Finding the biaxial strain in the (001) plane that gives Nb2CrCN2 (Immm) a chosen mean nearest-neighbour distance

Using Quantum ESPRESSO with PBEsol, we search for the biaxial strain in the (001) plane at which Nb2CrCN2 (Immm) reaches a mean nearest-neighbour distance of 2.134 Å, within 0.001 Å. Calculations are available only at the following settings: 0, +1.2, +2.4 and +3.6 %.

The first run, at 0 %, gives 2.115 Å. The value so far is too low. Since stretching a crystal usually moves its atoms apart, the next setting should lie on the side this indicates, so we try +2.4 %. It gives 2.127 Å. Taking the last two runs and joining them with a straight line, we expect the target at roughly +3.8 %. The closest available setting, +3.6 %, gives 2.134 Å. This is within the tolerance of the target, so the search ends here.